**Choosing the biaxial strain in the (10-10) plane to tune the strain normal to the plane of SrRu2O6 (P-31m)**

Question: which biaxial strain in the (10-10) plane gives SrRu2O6 (P-31m) a strain normal to the plane of -0.90 %, to within 0.20 %? Runs with the unnamed code at the r2SCAN+rVV10 level settle it. The possible settings are -1.6, -0.8, +0.8 and +1.6 %, and no others.

A first calculation at -1.6 % yields 1.52 %. Because a crystal that is stretched in a plane usually gets thinner across it, a result that is too high points to -0.8 %. That run gives 0.78 %.

A linear estimate from the last two runs puts the target at about +1.02 %, so we run the closest setting, +0.8 %, and get -0.76 %. That matches -0.90 % within tolerance, so the search stops here, after three runs.